**Search among crystals of the Cu3Au type that contain hydrogen for a given density**

Goal: a density of 4.4 g/cm³, within 0.5 g/cm³, among 12 crystals of the Cu3Au type that contain hydrogen. One candidate per run, calculated with PBE in the unnamed plane-wave code.

Each candidate is listed with its known mean atomic mass:

\begin{tabular}{lr}
\hline
candidate & mean atomic mass (u) \\
\hline
Bi3H & 157 \\
In3H & 86 \\
Mo3H & 72 \\
InH3 & 29 \\
PtH3 & 50 \\
OsH3 & 48 \\
Mn3H & 41 \\
Na3H & 17 \\
Li3H & 5 \\
GaH3 & 18 \\
KH3 & 11 \\
TlH3 & 52 \\
\hline
\end{tabular}

Earlier results for crystals of the Cu3Au type that contain hydrogen indicate that those with a higher mean atomic mass mostly have a higher density, and the search uses this.

KH3 comes first and gives 1.3 g/cm³. Too low. A candidate with a higher mean atomic mass is next, Mn3H (41 u), which gives 7.2 g/cm³. Linear estimate: mean atomic mass of about 27 u. Nearest remaining candidate: InH3 (29 u), giving 5.5 g/cm³. The linear estimate from the last two results is a mean atomic mass of about 21 u. The closest candidate left is GaH3, at 18 u, which gives 4.4 g/cm³. The crystal therefore meets the target 4.4 g/cm³, which completes the search.